In this exercise, the change in volume per atom of 9 point defects in crystals that contain mercury is calculated one candidate at a time, using PET-OMAD-S+D3(BJ) in UPET 0.3.1, until one comes within 0.20 % of −1.52 %. The table below lists the distance to the site's neighbours of every candidate, taken from earlier calculations.

| candidate | crystal structure | defect | mean distance to neighbours (Å) |
|---|---|---|---|
| ZnCd2HgSe3S | Pm | As-doped, cell of 32 atoms | 2.49 |
| MgCdHg2Se4 | Pmm2 | Bi-doped, cell of 32 atoms | 2.76 |
| Hg3Bi2S2Cl8 | C2/m | 25% Pb | 2.88 |
| Hg4Te3S | P-43m | As-doped, cell of 32 atoms | 2.53 |
| CdHgS2 | Pna2_1 | Cu-doped, cell of 32 atoms | 2.25 |
| Hg2TeSe | R3m | Cu-doped, cell of 28 atoms | 2.42 |
| Cd2Hg4Te3S3 | P3m1 | 25% Ga | 2.48 |
| Zn3Hg2S5 | R3m | N-doped, cell of 30 atoms | 1.94 |
| Cd4Hg2SeS5 | Cm | Cl-doped, cell of 36 atoms | 2.75 |

To guide the choice, we rely on earlier results for point defects in crystals that contain mercury: where the distance to the site's neighbours is larger, the change in volume per atom is mostly larger as well. First, Cu-doped Hg2TeSe is calculated, giving a change in volume per atom of −3.19 %. To bring the value up, we pick a crystal with a larger distance to the site's neighbours: Bi-doped MgCdHg2Se4, at 2.76 Å. This gives 1.28 %. A straight line through the last two results puts the target at a distance to the site's neighbours of about 2.55 Å. Of the remaining candidates, As-doped Hg4Te3S comes nearest (2.53 Å), and it gives −1.50 %. The target of −1.52 % is met within the tolerance, so this is the crystal we wanted.